## Adjusting uniaxial strain along z to reach a chosen shortest interatomic distance in MgTe (wurtzite)

This search varies the uniaxial strain along z for MgTe (wurtzite). The target shortest interatomic distance is 2.761 Å, within 0.001 Å. Each run is a calculation with LDA in the unnamed plane-wave code. The choice of setting is limited to 0, +0.6, +1.2, +1.8, +2.4 and +3 %.

Start at +2.4 %. The run gives 2.775 Å.
Result so far: too high. From physics, stretching a crystal usually moves its atoms apart. The search therefore continues with +1.8 %, which gives 2.771 Å.
The direction was right. The next run is at +1.2 %, further along. Result: 2.766 Å.
A linear estimate from the last two runs gives about +0.60 %. The run is made at +0.6 %, the nearest setting. Result: 2.761 Å.
This matches 2.761 Å within the tolerance. The search stops after four runs.